Which of 12 films with (11-20) faces has an ionisation energy of 5.93 eV, within 0.08 eV? The ionisation energy is calculated for one candidate at a time, with LDA in the unnamed code.

Earlier calculations give the band gap of each candidate. The table lists these values.

```
candidate           crystal structure    film  band gap (eV)
GaAlP2(11-20)                    P3m1   5.7 Å           1.08
LiNbO2(11-20)                P6_3/mmc   7.2 Å           0.30
MgSnTeS(11-20)                    R3m  10.1 Å           0.56
NaYAsBr(11-20)                    R3m   4.1 Å           1.37
In2SiS(11-20)                     R3m   8.5 Å           0.33
ScInCdO4(11-20)                   R3m   6.8 Å           1.65
AlInP2(11-20)                     R3m   9.9 Å           0.94
Zr2SN2(11-20)                P6_3/mmc   5.4 Å           1.34
MgSiO3(11-20)                     R-3   9.4 Å           3.74
Na2BrCl(11-20)                   R-3m  11.9 Å           3.89
ZnCdTeSe(11-20)                   R3m   8.4 Å           1.44
Be2Cd2HgTe5(11-20)                R3m   8.6 Å           1.43
```

We choose candidates using a trend in earlier results for films with (11-20) faces. In these, the ionisation energy is mostly higher when the band gap is larger.

Zr2SN2(11-20) is the first candidate. It gives 6.42 eV. This is too high, so the next candidate has a smaller band gap: MgSnTeS(11-20), with 0.56 eV. It gives 4.69 eV. A linear estimate from the last two results gives a band gap of about 1.12 eV. The closest remaining candidate is GaAlP2(11-20), at 1.08 eV. It gives 5.89 eV. The result is close enough to the target of 5.93 eV. This crystal is the answer, found after three runs.